### A density to order: picking from crystals that contain nitrogen

The search covers 14 crystals that contain nitrogen, looking for one with a density of 7.33 g/cm³, within 0.40 g/cm³. Each candidate is calculated separately with AM05 in VASP. What is known in advance is the mean atomic mass of each candidate, given in the following table.

| candidate | structure | mean atomic mass (u) |
|---|---|---|
| GaN | wurtzite | 42 |
| AlGa4N5 | I-4m2 | 38 |
| Al2GaInN4 | Cm | 37 |
| TiNb2CN2 | Amm2 | 46 |
| Y3InN4 | R-3m | 55 |
| Zr2NbN3 | P-3m1 | 53 |
| MoN | WC type | 55 |
| TaN | WC type | 97 |
| B3PN2 | I-4m2 | 15 |
| NbN | zinc blende | 53 |
| TaNbN2 | P-3m1 | 75 |
| Ta3MoN4 | P-6m2 | 87 |
| ScGaB2N4 | Amm2 | 24 |
| AlN | zinc blende | 20 |

Within crystals that contain nitrogen, earlier results link a higher mean atomic mass to a higher density in most cases. That link steers the choice.

First up is AlGa4N5, which gives 5.59 g/cm³. That is too low, so the next candidate should have a higher mean atomic mass: TiNb2CN2, at 46 u. It gives 7.14 g/cm³. The value lies within the tolerance, which makes this crystal the answer to the search.